# Search among crystals of three elements for a target shear modulus

Among 9 crystals of three elements, a crystal with a shear modulus of 54 GPa, to within 2 GPa, was sought. Candidates were calculated one after another with PET-OMat-S, using UPET 0.3.1.

The following table records the mean nearest-neighbour distance of the candidates, taken from calculations made earlier.

| candidate | structure | mean nearest-neighbour distance (Å) |
|---|---|---|
| Al2Co3Cu3 | Amm2 | 2.525 |
| AlCu2Sn3 | Fmm2 | 2.763 |
| Zn2AlCo3 | I4/mmm | 2.476 |
| Zn2CdTe3 | P6_3mc | 2.708 |
| CdCuO2 | P-4m2 | 2.043 |
| SiGe2Pb | R3m | 2.512 |
| Al2CoCu | Cmme | 2.510 |
| Zn3TeN4 | Pmn2_1 | 2.001 |
| ZnTl2Br4 | P2_1 | 2.697 |

Earlier work on crystals of three elements had shown a general tendency for a larger mean nearest-neighbour distance to accompany a lower shear modulus, and the search followed this tendency.

The first candidate was Al2CoCu, whose shear modulus came out as 75 GPa. The value lay above the target, so the search moved to a larger mean nearest-neighbour distance. For Zn2CdTe3, with 2.708 Å, the calculation gave 18 GPa. By a linear estimate from the two latest results, the target corresponds to a mean nearest-neighbour distance of about 2.583 Å. The closest remaining candidate, Al2Co3Cu3 at 2.525 Å, yielded 55 GPa. With this result the search was complete, as the crystal met the target.